Finding the biaxial strain in the (0001) plane at which the mean nearest-neighbour distance of Zn7Te5Se2 (R3m) is 2.566 Å, within 0.001 Å, took several PET-OMat-S calculations in UPET 0.3.1, which I describe below. Runs are possible only at -2.4, -1.6, -0.8 and 0 %, so that is the set of settings to choose from.

My starting point was −0.8 %, and the result there was 2.583 Å. The value so far was too high, and since stretching a crystal usually moves its atoms apart, the next setting had to lie on the side that corrects this. I chose −1.6 %, which gave 2.574 Å. The last two runs, joined by a straight line, point to about −2.31 %. I ran the nearest setting available, −2.4 %, which came out at 2.566 Å. Since this lies within the tolerance, the search was complete after three runs.